The following question is considered: at which pressure is a change in volume per atom of -3.1 % obtained for HfTaNb2N4 (P2/m), within 0.1 %? It is answered by calculations with PBE in VASP. The settings open to calculation are restricted to 2.5, 5, 7.5 and 10 GPa.

A first calculation is made at 5 GPa, giving -1.6 %. The value obtained is too high. To establish which way to go, a further run is carried out at 2.5 GPa, which yields -0.8 %. A straight line drawn through the last two points meets the target at about 9.7 GPa. The next run is carried out at the nearest available setting, 10 GPa, with the result -3.1 %. Since this falls within the tolerance, the search is complete, three runs having been made.